### Selection among crystals of space group P-43m that contain nitrogen by lattice parameter a

A crystal is sought among 14 crystals of space group P-43m that contain nitrogen whose lattice parameter a lies within 0.040 Å of 4.668 Å. The candidates are calculated in turn with PBEsol, run in SIESTA. Known mean atomic masses of the candidates:

```
candidate  mean atomic mass (u)
ZnGa3N4                   41.32
Ga4As3N                   64.71
B4PN3                     14.53
GaAl3N4                   25.84
Ga4PN3                    43.99
Ga4P3N                    48.23
Al4AsN3                   28.11
Ga4AsN3                   49.48
YGa3N4                    44.26
Sc3AlN4                   27.23
Ga3InN4                   47.50
Al4As3N                   43.34
ScAl3N4                   22.74
Ga3AlN4                   36.52
```

The choice is guided by a trend seen in earlier results for crystals of space group P-43m that contain nitrogen: where the mean atomic mass is higher, the lattice parameter a is mostly larger.

1. The search begins with ZnGa3N4, and the result is 4.523 Å.
2. Since the value falls short of the target, we turn to a crystal with a higher mean atomic mass, Ga3InN4 (47.50 u). Its result is 4.643 Å.

Since this value is within the tolerance of the target, the crystal is the one sought, found after two runs.